## Screening of crystals of space group P2/c that contain oxygen by minimum direct gap

Among 10 crystals of space group P2/c that contain oxygen, a crystal with a minimum direct gap of 5.7 eV, within 0.1 eV, is sought. Calculations with HSE06@PBE in GPAW are carried out for one candidate after another. Prior to these calculations, all structures were relaxed with r2SCAN.

The mean atomic mass of each candidate is already known and is listed below.

```json
[
  {"candidate": "AlAgW2O8", "mean atomic mass (u)": 52.5},
  {"candidate": "Na3BiO4", "mean atomic mass (u)": 42.7},
  {"candidate": "WGeO4", "mean atomic mass (u)": 53.4},
  {"candidate": "YTaO4", "mean atomic mass (u)": 55.6},
  {"candidate": "LuNbO4", "mean atomic mass (u)": 55.3},
  {"candidate": "MgWO4", "mean atomic mass (u)": 45.4},
  {"candidate": "ZnWO4", "mean atomic mass (u)": 52.2},
  {"candidate": "LaTaO4", "mean atomic mass (u)": 64.0},
  {"candidate": "AlAgMo2O8", "mean atomic mass (u)": 37.9},
  {"candidate": "ZnTeO4", "mean atomic mass (u)": 42.8}
]
```

In the earlier results for crystals of space group P2/c that contain oxygen, the minimum direct gap was mostly larger for crystals whose mean atomic mass is higher. This trend guided the order in which candidates were examined.

The calculation for the first candidate, WGeO4, yields 3.4 eV.

Since the value is too low, a candidate with a higher mean atomic mass is chosen. LaTaO4 (64.0 u) gives 6.2 eV.

Since the value is too high, a candidate with a lower mean atomic mass is chosen. YTaO4 (55.6 u) gives 6.4 eV.

With YTaO4, the search moves away from the target, contrary to the rule of thumb. The mean atomic mass is therefore not decisive on its own. The search is continued. A crystal with a lower mean atomic mass is required, as the last value is too high. LuNbO4, whose mean atomic mass is 55.3 u, yields 5.7 eV.

The target of 5.7 eV is matched within the tolerance by this crystal, and the search was closed after four runs.